### Finding the right biaxial strain in the (0001) plane for a chosen volume per atom in Zn7CdTe8 (R3m)

The question here is which biaxial strain in the (0001) plane brings the volume per atom of Zn7CdTe8 (R3m) to 31.2 Å³, within 0.1 Å³. We answer it with PBE calculations in VASP. Runs are possible at -1, 0, +1 and +2 %, and at no other settings.

At −1 %, the first calculation comes out at 29.9 Å³. Physics gives a clear hint here, since stretching a crystal usually gives it more volume. As the value so far is too low, the next step is 0 %, which yields 30.3 Å³. The last two runs, joined by a straight line, reach the target at roughly +2.2 %. So the next run is at +2 %, the nearest setting available, giving 31.2 Å³. That is close enough, and the search ends.

All of the runs mentioned so far are collected below, in the order they were done.

```
strain (%),volume per atom (Å³)
-1,29.9
0,30.3
2,31.2
```